## On the biaxial strain in the (001) plane required for a given density of Si4GeC3 (P-43m)

The aim was a density of 3.565 g/cm³ for Si4GeC3 (P-43m), to within 0.008 g/cm³, by adjusting the biaxial strain in the (001) plane. The calculations used HSE06 in the unnamed code. No settings other than -1.6, -0.8, 0, +0.8 and +1.6 % can be used for the runs.

At 0 %, the calculation gives 3.639 g/cm³. At this point the result is too high. It is known that stretching a crystal usually lowers its density, so the search moves to +0.8 %. This gives 3.601 g/cm³. A straight line through the last two runs reaches the target at about +1.56 %. The nearest available setting is +1.6 %, which gave 3.564 g/cm³. This lies within the tolerance, so the search ends here.